Using MACE with MACE-MPA-0, I went through 13 crystals of space group Cm that contain phosphorus one at a time to find one with a longitudinal speed of sound of 6.26 km/s, within 0.10 km/s. The table lists the mean nearest-neighbour distance of each candidate, known from previous calculations.

<table>
<tr><th>candidate</th><th>mean nearest-neighbour distance (Å)</th></tr>
<tr><td>Al2Ga2InAs4P</td><td>2.461</td></tr>
<tr><td>Al2Ga2InAsP4</td><td>2.406</td></tr>
<tr><td>Na4Mg4Sb3P</td><td>2.798</td></tr>
<tr><td>Ga2In4Sb2AsP3</td><td>2.550</td></tr>
<tr><td>Ga2In4As3P3</td><td>2.527</td></tr>
<tr><td>Ga4Sb2AsP</td><td>2.483</td></tr>
<tr><td>Al2Ga4SbPN4</td><td>2.001</td></tr>
<tr><td>AlGa5AsP5</td><td>2.328</td></tr>
<tr><td>Ga12BiSb4AsP6</td><td>2.453</td></tr>
<tr><td>Al3AsPN</td><td>2.116</td></tr>
<tr><td>B3AsP2</td><td>1.993</td></tr>
<tr><td>Nb2AsP3</td><td>2.498</td></tr>
<tr><td>Al2GaSb3As4P2</td><td>2.508</td></tr>
</table>

Guide for the choice: in earlier results for crystals of space group Cm that contain phosphorus, those with a larger mean nearest-neighbour distance mostly have a lower longitudinal speed of sound. Candidate 1 is Na4Mg4Sb3P, with a longitudinal speed of sound of 4.00 km/s. The result is below the target, so the next candidate should have a smaller mean nearest-neighbour distance. Al2Ga2InAs4P has 2.461 Å and comes out at 5.07 km/s. The last two results, joined by a straight line, point to a mean nearest-neighbour distance of about 2.086 Å. Among the candidates left, Al3AsPN is nearest, with 2.116 Å, and gives 6.69 km/s. Too high. Going to a larger mean nearest-neighbour distance, I picked AlGa5AsP5 (2.328 Å), which gives 5.46 km/s. Nothing found after four runs. The goal was 6.26 km/s, and the results point to a mean nearest-neighbour distance somewhere between 2.116 Å and 2.328 Å. No candidate left to try sits in that range. The nearest value came from Al3AsPN, with 6.69 km/s.